I ran PBE in VASP 6.6.1 to find the pressure at which Ca2FeMoBi4 (P-4m2) reaches a density of 9.23 g/cm³. The tolerance was 0.05 g/cm³. Any run would have to use one of 0, 1.5, 3, 4.5 and 6 GPa.

I started at 0 GPa. That gives 8.34 g/cm³. The current value is too low. The relevant fact here is that pressure raises the density. Following it, the next setting is 1.5 GPa. That run gives 8.59 g/cm³. From the last two runs, a linear estimate gives about 5.3 GPa. The closest available choice is 6 GPa. The result there is 9.24 g/cm³. This one is within the tolerance. The search is finished.